Which of the crystals of two elements has the effective electron mass we want

Here's the question. We have 10 crystals of two elements. Which one has an effective electron mass of 0.332 mₑ, within 0.030 mₑ? We calculate the effective electron mass with r2SCAN+D4 in the unnamed plane-wave code, one candidate at a time. Earlier calculations gave the minimum direct gap for every candidate. The table lists them.

```json
[
  {"candidate": "AlN", "structure": "wurtzite", "minimum direct gap (eV)": 4.95},
  {"candidate": "AlCl3", "structure": "C2/m", "minimum direct gap (eV)": 5.94},
  {"candidate": "SiS2", "structure": "Ibam", "minimum direct gap (eV)": 3.51},
  {"candidate": "MgO", "structure": "wurtzite", "minimum direct gap (eV)": 4.25},
  {"candidate": "AcI3", "structure": "P6_3/m", "minimum direct gap (eV)": 3.31},
  {"candidate": "Bi2Te3", "structure": "R3m", "minimum direct gap (eV)": 0.62},
  {"candidate": "AcBr3", "structure": "P6_3/m", "minimum direct gap (eV)": 4.60},
  {"candidate": "Sb2Te3", "structure": "R-3m", "minimum direct gap (eV)": 0.35},
  {"candidate": "InS", "structure": "C2/m", "minimum direct gap (eV)": 2.04},
  {"candidate": "AcCl3", "structure": "P6_3/m", "minimum direct gap (eV)": 5.64}
]
```

For crystals of two elements, a larger minimum direct gap mostly goes with a larger effective electron mass. That is what earlier results show. So it guides our choice.

The first run is Bi2Te3, and it gives 0.117 mₑ. Below target. Next is InS, whose minimum direct gap is larger, at 2.04 eV. We get 0.347 mₑ. That is close enough to 0.332 mₑ. We are done after two runs.